The minimum direct gap of AlInCdO4 (R3m) is to be brought to 1.198 eV, within 0.010 eV, by adjusting the pressure. Each setting is calculated with PBE using VASP. Calculations are available only at the following settings: 0, 5, 10 and 15 GPa.

A first calculation at 0 GPa gives 1.066 eV. The first run was made at a setting at one end of the range, and its value was too low, so only settings on one side remain. The next run therefore uses 10 GPa, which gives 1.204 eV. This is within the tolerance, and the search ends after two runs. Between the runs, interpolation puts exactly 1.198 eV at about 9.57 GPa.